Among 9 films with (001) faces, we looked for a crystal with a density of states near the Fermi level of 0.598 states/eV per atom, within 0.040 states/eV per atom. Each candidate was calculated separately with r2SCAN in GPAW 26.7.0. Earlier calculations had given the mean nearest-neighbour distance for every candidate. The values were as follows.

| candidate | crystal structure | film | mean nearest-neighbour distance (Å) |
|---|---|---|---|
| Ti(001) | fcc | 8.2 Å | 2.7555 |
| TiCu2(001) | Cmcm | 6.5 Å | 2.5599 |
| La(001) | fcc | 5.1 Å | 3.6313 |
| Mo(001) | bcc | 7.8 Å | 2.6519 |
| TaNb2Al9(001) | Immm | 11.5 Å | 2.6955 |
| Ga2Cu(001) | P4/mmm | 5.8 Å | 2.6204 |
| TiGe2(001) | Fddd | 10.9 Å | 2.6197 |
| Pd4Se(001) | P-42_1c | 11.3 Å | 2.4606 |
| Zr(001) | fcc | 4.5 Å | 3.0203 |

For films with (001) faces, earlier results had shown that the mean nearest-neighbour distance and the density of states near the Fermi level mostly rose together, with a larger mean nearest-neighbour distance giving a higher density of states near the Fermi level. We relied on this when choosing.

Ti(001) was taken first, and its density of states near the Fermi level came out at 1.389 states/eV per atom. That was too high, so a crystal with a smaller mean nearest-neighbour distance came next: TiCu2(001), whose mean nearest-neighbour distance was 2.5599 Å. It gave 0.798 states/eV per atom. From the last two results, a linear estimate pointed to a mean nearest-neighbour distance of about 2.4937 Å. Among the remaining candidates, Pd4Se(001) was closest, with 2.4606 Å, and its result was 0.600 states/eV per atom. The search ended with Pd4Se(001), whose result of 0.600 states/eV per atom met the target. It had taken three runs.